A target effective hole mass: choosing among crystals of space group Amm2

We look for an effective hole mass of 0.322 mₑ, within 0.050 mₑ, among 10 crystals of space group Amm2, calculating one candidate at a time with LAK in VASP. The crystal structures were relaxed beforehand with another method, r2SCAN.

We start from the minimum direct gap values of the candidates, which come from earlier calculations:

```
candidate  minimum direct gap (eV)
CrMoO6                         2.2
Zr3HfS8                        1.5
Zr3HfSe8                       0.9
GeP2H5CI3                      1.7
SnH5CI3N2                      1.0
PbP2H5CI3                      1.8
La3AlO6                        3.6
Al5GaN6                        3.9
SnP2H5CI3                      1.6
Y5GaN6                         1.3
```

We can use a trend from earlier results: in crystals of space group Amm2, a larger minimum direct gap usually comes with a larger effective hole mass.

Candidate one is La3AlO6, and its effective hole mass is 5.262 mₑ. The result is above the target, so we move to a smaller minimum direct gap. The crystal Zr3HfSe8, at 0.9 eV, gives 0.347 mₑ. That matches 0.322 mₑ closely enough, and we have found our crystal.